Goal: find which of 8 crystals that contain molybdenum has a degree of spin polarisation near the Fermi level of 37.9 %, within 1.0 %. Candidates are calculated one at a time with LDA in GPAW 26.7.0. Known mean atomic masses of the candidates:

| candidate | mean atomic mass (u) |
|---|---|
| MoSnO4 (Cmmm) | 46.4 |
| AlCo6Mo (P4/mmm) | 59.6 |
| MnMoO4 (Cmmm) | 35.8 |
| MnMo (Cmmm) | 75.4 |
| Sr2CrMoO6 (P4/mmm) | 41.9 |
| CoMo (CsCl type) | 77.4 |
| TaCo4Ni2Mo (Amm2) | 78.8 |
| CsMoF3 (cubic perovskite) | 57.2 |

Earlier results for crystals that contain molybdenum show that those with a higher mean atomic mass mostly have a lower degree of spin polarisation near the Fermi level. This guides the choice.

We start with MoSnO4. Its degree of spin polarisation near the Fermi level comes out as 61.7 %. The result is above the target, so the next candidate has a higher mean atomic mass. MnMo, at 75.4 u, gives 37.9 %. This crystal fits the target within tolerance, so the search stops here.